The target is a volume per atom of 31.65 Å³ for Bi2Sb2Te5S (Pm), within 0.02 Å³, and the variable to adjust is the strain along [100] under uniaxial stress. Each run was a calculation with PBE+D3(BJ) in VASP 6.6.1. The calculations were limited to the settings 0, +1.5, +3 and +4.5 %. Any answer therefore refers to one of these values rather than to a point in between.

Starting at 0 % gives a value of 31.25 Å³. It is known that stretching a crystal usually gives it more volume. As the result up to this point was too low, this pointed towards +1.5 %, which gave 31.39 Å³. A linear estimate based on the last two runs gives about +4.3 %. The nearest available setting is +4.5 %, and there the result is 31.64 Å³. This is within the tolerance, so the search ended here.